The task is to find, among 11 crystals of space group Pmc2_1, one whose band gap is 0.892 eV within 0.050 eV. Candidates are calculated one by one with LDA, using Quantum ESPRESSO. The crystal structures had been relaxed beforehand with rev-vdW-DF2.

Each candidate's mean atomic mass is known beforehand and appears in the table below.

| candidate | mean atomic mass (u) |
|---|---|
| Ge4Se3S | 69.9 |
| Ge2SeS | 64.1 |
| WMoO6 | 47.0 |
| GePbS2 | 86.0 |
| GeSnTe2 | 111.6 |
| PbSnS2 | 97.5 |
| WO2F2 | 50.8 |
| GeSnSe2 | 87.3 |
| GeSnS2 | 63.9 |
| Sn2PI | 98.8 |
| GeSnO2 | 55.8 |

Earlier results for crystals of space group Pmc2_1 show that those with a higher mean atomic mass mostly have a smaller band gap. This trend guides the choice of candidates.

1. The first candidate is WMoO6, whose band gap comes out at 1.318 eV.
2. With the last value too high, GeSnS2 is taken next, as its mean atomic mass (63.9 u) is higher. The calculation yields 0.865 eV.

Here the target of 0.892 eV is met, and the crystal in question has been found after two runs.